### Search over share of Ag replaced by Na for a target lattice parameter a in AgI (zinc blende)

For AgI (zinc blende), the share of Ag replaced by Na was sought at which the lattice parameter a equalled 6.76 Å to within 0.03 Å. All runs used PBE in VASP. The available runs covered 0, 25, 75 and 100 %, and nothing in between or beyond.

The first run, at 75 %, gave 7.02 Å. This was too high. With only one run, the direction was not yet known, so a second run was made at 25 %. It gave 6.75 Å. That value lay within the tolerance, and the search was closed. By interpolating between the runs, 6.76 Å itself corresponded to roughly 26.9 %.